We want the share of Ga replaced by In at which Ga2TeS2 (I4_1md) has a lattice parameter a of 7.478 Å. A deviation of up to 0.020 Å is acceptable. The calculations use PBEsol in VASP. The calculations are limited to the settings 0, 25, 50, 75 and 100 %.

At 75 %, the calculation gives 7.430 Å.

This is too low. One run alone does not tell us which way to go, so we try 100 %. It gives 7.531 Å. We cannot hit 7.478 Å with any available setting. The two neighbours 75 % and 100 % bracket it, but both fall outside the tolerance. The closer one is 75 %, which gives 7.430 Å. By linear interpolation, the target corresponds to about 87 %.